Which biaxial strain in the (0001) plane gives Ba2N (R-3m) a mean nearest-neighbour distance of 2.7581 Å, within 0.0020 Å? We answer this with optB88-vdW calculations in SIESTA. We restrict the search to 0, +1, +2 and +3 %, since these are the only settings at which a run is possible.

Our first setting is 0 %. It gives 2.7455 Å. The value so far is too low. Since stretching a crystal usually moves its atoms apart, we move to +2 %, which gives 2.7734 Å. If we draw a straight line through the last two results, it hits the target near +0.9 %. At +1 %, the nearest setting, we obtain 2.7593 Å. That value lies close enough to the target, 2.7581 Å, and we stop after three runs.